Search over biaxial strain in the (001) plane for a target mean nearest-neighbour distance of HfRh3 (Cu3Au type)

At which biaxial strain in the (001) plane does the mean nearest-neighbour distance of HfRh3 (Cu3Au type) reach 2.681 Å, within 0.005 Å? Calculations with AM05 in VASP 6.6.1 are used to find it. The choice of setting is restricted to -3.6, -2.4, -1.2 and 0 %.

Starting at −1.2 % gives 2.711 Å. The search moves to −3.6 %, because the value is too high and stretching a crystal usually moves its atoms apart. At −3.6 % the result is 2.645 Å. The last two results, joined by a straight line, reach the target at about −2.3 %. At −2.4 %, the nearest available setting, the result is 2.678 Å. This is within the tolerance, and the search ends after three runs.

For reference, the runs described so far, in the order they were made:

```json
[
  {"strain (%)": -1.2, "mean nearest-neighbour distance (Å)": 2.711},
  {"strain (%)": -3.6, "mean nearest-neighbour distance (Å)": 2.645},
  {"strain (%)": -2.4, "mean nearest-neighbour distance (Å)": 2.678}
]
```